Using PBEsol in the unnamed plane-wave code, I searched for the thickness of a film with (010) faces at which MgHgS2 (Cm) has a band gap of 1.66 eV, to within 0.03 eV. The available runs cover 4.1, 6.2, 8.2 and 10.3 Å and nothing in between.

The run at 4.1 Å comes out at 2.18 eV. My first run used a setting at one end of the available range, and the value came out too high. That left only the settings on one side. I ran 8.2 Å next, and it gave 1.80 eV. That moved toward the target without reaching it. Next is 10.3 Å, further on, which gives 1.68 eV. This lies close enough to the target of 1.66 eV, and I stopped after three runs.

Below is the full set of runs mentioned above, from first to last.

| thickness (Å) | band gap (eV) |
|---|---|
| 4.1 | 2.18 |
| 8.2 | 1.80 |
| 10.3 | 1.68 |